At which strain along [11-20] under uniaxial stress does the transverse strain of HfTi4N5 (R-3m) reach -0.36 %, within 0.04 %? PBE calculations in the unnamed code answer this. No setting other than -1.5, -0.75, +0.75 and +1.5 % can be run.

At -1.5 %, the first run yields 0.37 %.

So far the result is too high. Because a crystal that is stretched in one direction usually shrinks across it, the search moves to +0.75 %. The result there is -0.17 %.

A straight line through the two latest results meets the target near +1.54 %, so the next run uses +1.5 % and gives -0.35 %.

The value falls within the tolerance, and no further runs are needed.

The runs, in the order performed, are as follows.

| strain (%) | transverse strain (%) |
|---|---|
| -1.5 | 0.37 |
| 0.75 | -0.17 |
| 1.5 | -0.35 |